Calculations with PBE, performed in Quantum ESPRESSO, are used to locate the pressure at which Ta2NbCo9 (P4/mmm) has a lattice parameter c of 10.8190 Å, within 0.0100 Å. Calculations are available only at the following settings: 0, 5, 10 and 15 GPa.

The search begins at 10 GPa, where the result is 10.7563 Å. It is well established that pressure usually shortens the lattice parameters. As the current result was too low, the setting 0 GPa was the sensible next choice, and it returned 10.8900 Å. The two latest results, joined by a straight line, suggest about 5.3 GPa. At 5 GPa, the closest available value, the calculation gives 10.8192 Å. With this result inside the tolerance, the search is complete after three runs.